**A target band gap among crystals that contain selenium**

Which of 8 crystals that contain selenium has a band gap of 0.9 eV, within 0.1 eV, is determined by calculating the band gap for one candidate at a time with PBEsol+D3 in GPAW 26.7.0. The crystal structures had been relaxed beforehand with PBEsol.

Each candidate is listed below with its known mean atomic mass.

```
candidate            mean atomic mass (u)
MgIn2Se2S2 (C2)                     68.00
CdSe (rock salt)                    95.69
GaAgSeS (Pm)                        72.16
Li6SeS2 (I4/mmm)                    20.53
Hg3PbTe3Se (P4/mmm)                158.84
SnSeS (P1)                          76.58
In3SbTe5Se (Cm)                    118.32
NaGaSe2 (I-42d)                     62.66
```

Earlier results for crystals that contain selenium show that those with a higher mean atomic mass mostly have a smaller band gap. For crystals that contain selenium, this is used to guide the choice.

The band gap of NaGaSe2, taken first, comes out as 1.8 eV. As the last value lies above the target, CdSe, with a higher mean atomic mass of 95.69 u, follows. It yields 0.0 eV. From a straight line through the two most recent points, a mean atomic mass of about 79.17 u is expected to meet the target. Among those left, SnSeS (76.58 u) is nearest, and its result is 1.4 eV. The search is closed without a match. A mean atomic mass between 76.58 u and 95.69 u is called for by the results and the search rule, but none of the untried candidates lies in that interval. The nearest value was found for SnSeS (1.4 eV).